A search over pressure for a chosen change in volume per atom of Sc3Al2InN6 (P3m1)

Calculations with PET-OMAD-S in UPET 0.3.1 were used to determine at which pressure the change in volume per atom of Sc3Al2InN6 (P3m1) came to -3.4 %, within 0.1 %. The calculations were restricted to the settings 2, 4, 6 and 8 GPa, and no other values were accessible.

Starting at 2 GPa, the first result was -0.9 %. At the outermost setting the value was too high. This left the settings on one side only, and of these 6 GPa was taken next. It gave -2.6 %.

A linear estimate from the last two runs put the target at about 7.9 GPa, so the next run was made at the nearest available setting, 8 GPa. It gave -3.5 %. That value was close enough to -3.4 %, and no further runs were made. In total the search took three runs.